## Mean nearest-neighbour distance of AlB3N4 (P-4m2) as a function of biaxial strain in the (100) plane

The question addressed here is at which biaxial strain in the (100) plane the mean nearest-neighbour distance of AlB3N4 (P-4m2) comes to 1.604 Å within 0.001 Å. Calculations with PBE+D3(BJ) in VASP 6.6.1 provide the answer. Calculations are available only at the settings -2.25, -1.5, -0.75 and 0 %.

The opening run is made at 0 % and gives 1.623 Å. Physical reasoning fixes the next step. The present value is too high, and stretching a crystal usually moves its atoms apart, so the search continues with -1.5 %, giving 1.604 Å. This is within the tolerance, and the search ends after two runs.